Task for Cd4SeS3 (Cm): tune the share of S replaced by Te until the mean nearest-neighbour distance hits 2.5492 Å, within 0.0090 Å. All runs use OFR2 in VASP 6.6.1. The only settings we can calculate are 0, 33.3, 66.7 and 100 %.

We begin with 33.3 %, which yields 2.5852 Å. That is too high, and one run does not show which way to go. A second run at 0 % gives 2.5429 Å. That is within the tolerance. The search takes two runs in total.